# Tuning the minimum direct gap of Sr2HfTiO6 (Pmm2) through the biaxial strain in the (001) plane

The question here is which biaxial strain in the (001) plane brings the minimum direct gap of Sr2HfTiO6 (Pmm2) to 3.07 eV within 0.05 eV, and we address it with r2SCAN in VASP 6.6.1. Runs were possible at -3, -1.5, 0, +1.5 and +3 % and at no other settings, which limits the question to these points.

The search opens with a run at -3 %, which gives 3.72 eV.

With the first run at a limit of the range and its value too high, the search could move in one direction only. It turned next to 0 %, and the result was 3.09 eV. That is close enough to the target of 3.07 eV, and the search is complete after two runs.